Finding the strain along [0001] under uniaxial stress that gives ZrSn3S8 (R-3m) the wanted minimum direct gap

The goal is a minimum direct gap of 0.532 eV for ZrSn3S8 (R-3m), within 0.006 eV. We change the strain along [0001] under uniaxial stress and calculate the minimum direct gap with PBEsol, using VASP. You can run the calculation at 0, +1.2, +2.4 and +3.6 %, but at no other setting.

The first run is at 0 %. It gives 0.650 eV. Our first run took an end setting. The value came out too high. So we can only move in one direction. We try +1.2 % and get 0.611 eV. A straight line through the last two runs reaches the target at about +3.6 %. The nearest available setting is +3.6 %. It gives 0.530 eV. The result is within the tolerance. The search is done.